The task: find the strain along [100] under uniaxial stress that gives Ta3W2 (Fmmm) a mean nearest-neighbour distance of 2.7407 Å, within 0.0005 Å. We use r2SCAN in the unnamed plane-wave code. The available runs use -3, -2, -1 and 0 %, and nothing lies in between.

At -1 %, the first calculation yields 2.7470 Å. So far the value is too high. We know that stretching a crystal usually moves its atoms apart. This points to -2 % as the next setting, and it yields 2.7435 Å. A straight line through the last two runs reaches the target at about -2.8 %. The nearest available setting is -3 %, and it gives 2.7408 Å. That is close enough to the target of 2.7407 Å, and the search ends here.